For NiGe (Pnma), we look for the biaxial strain in the (001) plane that brings the volume per atom to 13.810 Å³, allowing a deviation of 0.020 Å³, and we do so by running PBE calculations in GPAW. Here the choice is limited: a run can be performed at -0.8, 0, +0.8 and +1.6 %, and at no other setting.

The search opens with a run at +1.6 %, which gives 13.894 Å³. To correct a value that is too high, we use the fact that stretching a crystal usually gives it more volume. It points to 0 % as the next setting, for which we find 13.694 Å³.

The straight line through the two most recent runs crosses the target at about +0.93 %. Taking the closest available setting, +0.8 %, we find 13.796 Å³. The result therefore lies close enough to the target of 13.810 Å³, and we stop after three runs.